A wanted elastic constant C12 and where to find it among crystals of space group I-42d

We now ask which of 12 crystals of space group I-42d has an elastic constant C12 of 35 GPa, within 3 GPa, calculating the elastic constant C12 for one candidate at a time with PET-OMAD-S in UPET. Each candidate's volume per atom is already available from earlier calculations, and the table below sets these values out.

| candidate | volume per atom (Å³) |
|---|---|
| ZnSnAs2 | 25.062 |
| GaCuSe2 | 21.484 |
| CuSbN2 | 13.137 |
| CuGeP2 | 18.331 |
| AlCuSe2 | 21.291 |
| In2BiAs | 32.662 |
| AlCuS2 | 18.047 |
| MgSnAs2 | 27.572 |
| InCuSe2 | 24.091 |
| TlCuSe2 | 25.087 |
| Be2TeSe | 19.361 |
| CuAsN2 | 11.172 |

For crystals of space group I-42d, earlier results suggest that the volume per atom and the elastic constant C12 tend to move in opposite directions: a larger volume per atom mostly comes with a lower elastic constant C12. This helps us choose among the candidates.

The search opens with CuSbN2, whose calculated elastic constant C12 is 119 GPa. This is too high, so a crystal with a larger volume per atom is chosen next: MgSnAs2, with a volume per atom of 27.572 Å³. It gives 40 GPa. Since the result is too high, In2BiAs comes next. Its volume per atom of 32.662 Å³ is larger. The calculation gives 35 GPa. The result lies close enough to the target of 35 GPa, and this crystal is therefore the one sought.